**Selecting one of the crystals with the cubic perovskite structure by elastic constant C44**

Using MACE 0.3.16 with MACE-MPA-0+D3(BJ), the elastic constant C44 is calculated for candidates from 11 crystals with the cubic perovskite structure, one at a time, until one reaches 59.4 GPa within 3.0 GPa. Earlier calculations give the following values of formation energy for the candidates.

| candidate | formation energy (eV/atom) |
|---|---|
| CaTiO3 | -3.317 |
| SrSnO3 | -2.469 |
| RbPbI3 | -1.215 |
| PbZrO3 | -2.592 |
| MgTiO3 | -2.696 |
| BaZrO3 | -3.467 |
| LaGaO3 | -2.895 |
| CaZrO3 | -3.294 |
| CsZnCl3 | -1.671 |
| SrTiO3 | -3.390 |
| BaSnO3 | -2.462 |

Among crystals with the cubic perovskite structure, a higher formation energy has mostly gone with a lower elastic constant C44 in earlier results. This trend is used to choose which candidate to try.

First to be calculated is CaTiO3, with an elastic constant C44 of 92.7 GPa. This is too high, so a crystal with a higher formation energy comes next: PbZrO3, whose formation energy is -2.592 eV/atom. It gives 59.7 GPa. The result is within tolerance of the target, which identifies this as the crystal sought.